# Locating a chosen effective hole mass among crystals that contain yttrium

We screen 12 crystals that contain yttrium for an effective hole mass of 0.40 mₑ, with a tolerance of 0.06 mₑ. Each calculation uses revPBE in SIESTA 5.4.2 and treats a single candidate. Before computing these properties, we relaxed each structure with PBEsol. Earlier calculations give the band gap of each candidate, as listed below.

| candidate | structure | band gap (eV) |
|---|---|---|
| KY3TeSeS3 | P-6 | 1.2 |
| LuYAl2O6 | P4/mmm | 3.1 |
| YSc3InN5 | Cmcm | 0.4 |
| Y2SiGeO7 | Cm | 4.7 |
| LaYAl2O6 | P4/mmm | 3.2 |
| NaYGe2O6 | P4/mmm | 1.0 |
| LaYSc2O6 | P4/mmm | 2.6 |
| LaYGa2O6 | P4/mmm | 3.1 |
| YSc2AlN4 | Cm | 0.4 |
| NaY3TeSeS3 | P-6 | 1.5 |
| Y2Sc2AlN5 | Cm | 0.5 |
| YSc2AlN4 | I-4m2 | 0.4 |

In earlier results for crystals that contain yttrium, a larger band gap usually accompanies a larger effective hole mass. Candidates are chosen with this in mind.

LuYAl2O6 is calculated first. The result is 0.75 mₑ. The result is too high. We therefore pick a crystal with a smaller band gap: LaYSc2O6, at 2.6 eV. It gives 0.72 mₑ. This exceeds the target. The next candidate has a smaller band gap. We choose KY3TeSeS3, with 1.2 eV, which yields 0.77 mₑ. Against the rule of thumb, KY3TeSeS3 increases the distance to the target. The band gap is thus not all that counts. Since the value is above the target, we try Y2Sc2AlN5, with a smaller band gap of 0.5 eV. This gives 0.54 mₑ. Since the value is above the target, we try YSc3InN5, with a smaller band gap of 0.4 eV. This gives 0.43 mₑ. It matches 0.40 mₑ within the tolerance. The search ends after five runs.